**Which of the crystals of four elements has the wanted mean nearest-neighbour distance?**

We have 10 crystals of four elements. We look for one with a mean nearest-neighbour distance of 2.067 Å, within 0.030 Å. Each candidate is calculated separately with PBE, using VASP. For every candidate we already know the mean atomic mass. The table gives it.

| candidate | mean atomic mass (u) |
|---|---|
| Fe4CoNi4Pt (Pm) | 71.2 |
| Ba2TiPbO6 (P4mm) | 62.6 |
| MgHfTa2O8 (C2) | 57.7 |
| MnFeCo9Pt (P3m1) | 69.7 |
| RbNaTiF6 (F-43m) | 30.0 |
| ZnH2SeO5 (C2/c) | 25.2 |
| Sr2ZrHfO6 (P4/mmm) | 54.1 |
| CoIr2RuSi8 (P2/m) | 64.1 |
| Al3In2Sb4As (Imm2) | 87.3 |
| CdAgIrSn (P2_1) | 132.8 |

Among crystals of four elements, a higher mean atomic mass mostly goes with a larger mean nearest-neighbour distance. This is known from earlier results, and it guides our choice.

The first candidate is CoIr2RuSi8. Its mean nearest-neighbour distance comes out as 2.369 Å. Too high. We move to a lower mean atomic mass and choose RbNaTiF6 (30.0 u). This gives 2.072 Å. This crystal meets the target of 2.067 Å. We stop after two runs.